## Workflow record: uniaxial stress of MgZn6O7 (C2/m) controlled by strain along [010] under uniaxial stress

At which strain along [010] under uniaxial stress would the uniaxial stress of MgZn6O7 (C2/m) come to −2.85 GPa, within 0.50 GPa? This was determined by PBEsol calculations in VASP. The set of settings at which runs could be made was restricted to -2.4, -1.2, +1.2 and +2.4 %.

Starting at +1.2 %, the calculated value was 2.40 GPa. The run left the value too high. As more stretching needs more tensile stress, the setting was moved to −1.2 %, and the result was −2.61 GPa. With the result within the tolerance around the target of −2.85 GPa, the search was complete after two runs.